### Adjusting biaxial strain in its plane to obtain a given mean nearest-neighbour distance for GeBi2Te4 (single layer)

The question is at which biaxial strain in its plane the mean nearest-neighbour distance of GeBi2Te4 (single layer) reaches 3.046 Å, within 0.002 Å. I answer it with r2SCAN calculations in the unnamed code. I can run the calculations only at the following settings: 0, +1, +2 and +3 %.

My first calculation is at 0 %, with a result of 3.035 Å. The result so far is too low. Since stretching a crystal usually moves its atoms apart, I move to +1 %, which gives 3.046 Å. This is close enough to 3.046 Å, so no further run is needed.